Task: find which of 15 crystals of three elements has a volume per atom of 36.29 Å³ within 0.80 Å³, calculating the volume per atom with r2SCAN+D3(BJ) in VASP for one candidate at a time. Known mean atomic mass of each candidate:

```
candidate,mean atomic mass (u)
HfSn3S8 (P-4m2),65.9
Ga3Te2Se (C2/m),90.6
Zr2TeSe3 (Cm),91.2
SbTeI (P3m1),125.4
Al5InP6 (C222),36.3
Al2AsP (R3m),40.0
AgC2N3 (Cmcm),29.0
SiSnC2 (P6_3mc),42.7
Sb4TeSe5 (Cm),100.9
BiSbS4 (Cm),76.5
Hg2SO4 (P2/c),71.0
Ba2SnO4 (I4/mmm),65.3
AgAu2Sn (Amm2),155.1
InBN2 (Pmm2),38.4
TiPbBr6 (P312),91.8
```

For crystals of three elements, earlier results link a higher mean atomic mass mostly to a larger volume per atom. The next candidate is picked accordingly.

First: Zr2TeSe3, giving 27.08 Å³. The result is too low. SbTeI, with the higher mean atomic mass of 125.4 u, follows and gives 36.45 Å³. This is the crystal sought. The search took two runs.